At which biaxial strain in the (010) plane does the strain normal to the plane of TaPtTe5 (Cmcm) come to 0.76 %? We accept results within 0.20 %. The calculations use r2SCAN+D3(BJ) in VASP 6.6.1. Only the following settings are possible for the runs: -3, -1.5, +1.5 and +3 %.

We begin with a run at −3 %. It gives 1.83 %. The value so far is too high. We know that a crystal that is stretched in a plane usually gets thinner across it. So the next run used +1.5 %. It gave −0.99 %. The last two runs give a linear estimate of about −1.3 %. The nearest available setting is −1.5 %. It gives 0.87 %. This result is within the tolerance. The search took three runs in total.